**Which of the crystals that contain germanium had the wanted effective electron mass**

We looked among 11 crystals that contain germanium for one whose effective electron mass came to 0.34 mₑ, within 0.02 mₑ, calculating one candidate after another with PBEsol in VASP 6.6.1.

The table below shows the minimum direct gap for every candidate, taken from earlier calculations.

| candidate | structure | minimum direct gap (eV) |
|---|---|---|
| TaGe2BiO6 | Amm2 | 2.803 |
| Ba3GeS4 | Pm-3m | 1.361 |
| SiGeSn2O8 | P3m1 | 1.785 |
| GeSnSe4 | I-4 | 1.143 |
| GeSb2O6 | P-31m | 1.853 |
| Cu2GePbS4 | I-4 | 0.939 |
| HfGe3O8 | P2 | 2.683 |
| Si3Ge2 | R3m | 0.851 |
| Ge2SiN4 | I-42d | 2.679 |
| GeSnO4 | P6_3 | 2.539 |
| HfGeO4 | R-3m | 4.473 |

Previous calculations on crystals that contain germanium had shown a tendency for the effective electron mass to be larger when the minimum direct gap was larger. That tendency guided which candidate came next.

1. The calculation for HfGeO4, the first candidate, gave 0.73 mₑ.
2. Too high, and the search moved to a smaller minimum direct gap, choosing HfGe3O8 (2.683 eV), which gave 0.33 mₑ.

That was close enough to 0.34 mₑ, so this crystal was the one the search had been looking for. It took two runs.